## Finding a crystal with a given elastic constant C44 among crystals of four elements

This section identifies which of 13 crystals of four elements has an elastic constant C44 of 137 GPa, within 5 GPa. We calculated candidates one by one with SevenNet-l3i5 in SevenNet. Earlier calculations give the volume per atom of every candidate. These values are listed below.

```
candidate	volume per atom (Å³)
HfVCN (P4/mmm)	10.853
Ta2NbCN2 (P3m1)	11.200
Cu2HgSnSe4 (I-4)	25.513
MnCr4FeB4 (P4/m)	8.930
VFeNi3Pd3 (P-4m2)	12.873
Li3SbTe3S (R3m)	34.631
AlCdBiTe (R3m)	34.932
ZnCoRuSi (F-43m)	12.334
TaNbVC3 (I4mm)	10.735
Fe3NiPtRu (P4mm)	12.710
Co3RuSi3Ge (R3)	11.853
Y2Sc2AlN5 (R3m)	12.218
Zr2HfPb3O9 (P3m1)	15.078
```

Among crystals of four elements, a larger volume per atom mostly goes with a lower elastic constant C44, according to earlier results. This trend guided the search.

Y2Sc2AlN5 was calculated first. It gives 107 GPa. To raise the result, we chose MnCr4FeB4, whose volume per atom is smaller (8.930 Å³). This gives 207 GPa. A straight line through the last two results points to a volume per atom near 11.232 Å³. The nearest candidate left is Ta2NbCN2 (11.200 Å³), and it gives 135 GPa. Ta2NbCN2 gives 135 GPa, which meets the target of 137 GPa. In total we made three runs.